## Searching crystals of space group C2 for a target band gap

The search asks which of 12 crystals of space group C2 has a band gap of 3.03 eV, within 0.20 eV. The band gap is calculated with PBEsol in Quantum ESPRESSO 7.5, one candidate at a time. The following table lists the candidates together with their formation energy, which earlier calculations had already provided.

```
candidate      formation energy (eV/atom)
TiVSi3Ge                           -0.537
Al3GaIn6P10                        -0.322
Ti2GeO6                            -2.581
Zr2Hf3SnO2                         -1.417
TaNb3Ga4O16                        -2.436
AlB2BiO6                           -2.317
AuAsP2S7                           -0.061
Sc2GeTe2Se2                        -0.981
Ca2SiGeSn2O10                      -2.387
ScAlSi2O7                          -3.097
ZrHf2Si2GeN8                       -1.198
Ga5Sb3N2                           -0.070
```

The choice of candidates followed a trend seen in earlier results for crystals of space group C2, where a higher formation energy mostly comes with a smaller band gap. Calculating TiVSi3Ge first yields a band gap of 0.00 eV. That result is too low, so the next candidate is a crystal with a lower formation energy: Ca2SiGeSn2O10, whose formation energy is -2.387 eV/atom. It gives 3.02 eV. This crystal is the one that was looked for, and the search stopped here.